Ba3BPO3 (P6_3/mmc): finding the right biaxial strain in the (0001) plane for a target volume per atom

Take Ba3BPO3 (P6_3/mmc). Which biaxial strain in the (0001) plane gives it a volume per atom of 22.149 Å³, to within 0.040 Å³? We'll find out by running PBEsol in the unnamed plane-wave code. The choices are -1, 0, +1 and +2 %. Those are the only settings we can run.

Start with −1 %. It comes out at 21.391 Å³. Our value is too low. Because stretching a crystal usually gives it more volume, the next step is +1 %. It gives 21.881 Å³. A linear estimate from the last two runs says about +2.1 %. Closest available is +2 %. It gives 22.145 Å³. Close enough to 22.149 Å³. We can stop.